# Finding the pressure that gives LiInO2 (I4_1/amd) a prescribed minimum direct gap

At what pressure does the minimum direct gap of LiInO2 (I4_1/amd) come to 2.927 eV? A result within 0.030 eV is accepted, and each run is made with PBEsol in Quantum ESPRESSO. The settings at which a calculation may be performed are restricted to 0, 5, 10 and 20 GPa.

At 0 GPa, the calculation yields 2.576 eV. A result that is too low was obtained at the extreme setting used first. Hence only the settings on the remaining side need be considered. With 5 GPa, the value 2.796 eV is found. From a linear estimate based on the last two results, the target should be reached near 8.0 GPa. The run is therefore made at 10 GPa, the closest setting available, and 2.942 eV is obtained. This is within the tolerance, and the search is ended.